The task is to find the share of Sb replaced by P at which YSb (rock salt) has a volume per atom of 28.509 Å³, within 0.500 Å³. I use MACE-MPA-0 in MACE for the calculations. For this exercise, runs are possible at 0, 33.3, 66.7 and 100 % only.

At 66.7 %, the first result is 25.099 Å³.

This is too low, and one run does not tell me which way to go. So I make a second run at 33.3 %, which gives 27.448 Å³.

Still not far enough, although the direction is right. The run at 0 % gives 30.069 Å³.

The search ends without a match. The target of 28.509 Å³ lies between the results for 0 % and 33.3 %, which are neighbours, yet both miss the tolerance. I report 33.3 % as the closest, with 27.448 Å³. Interpolating linearly between the two gives about 20 %.